We seek the share of Bi replaced by Sb that brings the density of Ba2ZnBi2 (Ibam) to 6.4 g/cm³. The tolerance is 0.1 g/cm³. Calculations use PBE in CP2K. Calculations are available only at 0, 25, 50, 75 and 100 %.

We start at 75 %. This gives 5.5 g/cm³. This is too low. One run does not show which way to go. A second run at 25 % gives 6.1 g/cm³.

The change was in the right direction but too small. We go further, to 0 %, and obtain 6.3 g/cm³. It matches the target of 6.4 g/cm³ within the tolerance. No further runs are needed.

Below, the runs appear in the order in which they were carried out.

```
share replaced (%)	density (g/cm³)
75	5.5
25	6.1
0	6.3
```